This search looked for the pressure that gave ZrO2 (fluorite) a mean nearest-neighbour distance of 2.1913 Å, within 0.0007 Å. The mean nearest-neighbour distance was calculated with rigid-ion Morse, using LAMMPS 22 Jul 2025. Runs were possible only at the settings 0, 2, 4 and 6 GPa, so the calculations were limited to these values.

The search began at 0 GPa, with a result of 2.2053 Å.

At this point the value was too high. From physics, pressure usually brings the atoms closer together. Following this, 2 GPa was run next and gave 2.2005 Å.

A straight line through the last two runs reached the target at about 5.8 GPa. The nearest available setting was 6 GPa, which gave 2.1915 Å.

As this was close enough to 2.1913 Å, the search was finished.

For reference, the runs from this section were collected in the following table in the order they were made.

```
pressure (GPa)	mean nearest-neighbour distance (Å)
0	2.2053
2	2.2005
6	2.1915
```